This part of the data set asks which of 10 crystals that contain germanium has a mean nearest-neighbour distance of 2.3404 Å, within 0.0400 Å. The mean nearest-neighbour distance is calculated for one candidate at a time with rev-vdW-DF2 in VASP. The table below lists the mean atomic mass of each candidate, which was known before the search began.

```
candidate	mean atomic mass (u)
GeSnTe2 (P4mm)	111.63
Ni2Ge2O5 (P-3m1)	38.07
Al2Ge2O5 (P-3m1)	31.02
Ge5Sn3TeSe7 (Pm)	87.48
TiCuGe2O5 (P3m1)	37.41
Ge2Sb2Te5 (P3m1)	114.09
HgGePN (P-6m2)	79.55
GeC (P3m1)	42.32
BaGeF4 (P4/nmm)	47.66
ZnGeO3 (R3c)	37.20
```

Among crystals that contain germanium, earlier results suggest that a higher mean atomic mass mostly goes with a larger mean nearest-neighbour distance. The search uses this to choose the next candidate.

For the first candidate, Ge2Sb2Te5, the calculation gives 2.9691 Å. The last result is too high, so a crystal with a lower mean atomic mass is next: HgGePN, whose mean atomic mass is 79.55 u. It gives 2.3320 Å. It matches the target of 2.3404 Å, so the search ends here.